**The biaxial strain in the (001) plane at which Al2Co3Cu3 (Amm2) reaches the volume per atom I was after**

Using PBEsol in VASP, I looked for the biaxial strain in the (001) plane at which the volume per atom of Al2Co3Cu3 (Amm2) equals 11.42 Å³ to within 0.01 Å³. Only the following settings could be computed: -0.75, 0, +0.75 and +1.5 %.

The first calculation, at +1.5 %, comes out at 11.51 Å³. So far the value was too high. It is well established that stretching a crystal usually gives it more volume, so the next setting to try was +0.75 %, and it gave 11.41 Å³. That result lies within the tolerance, so two runs were all it took.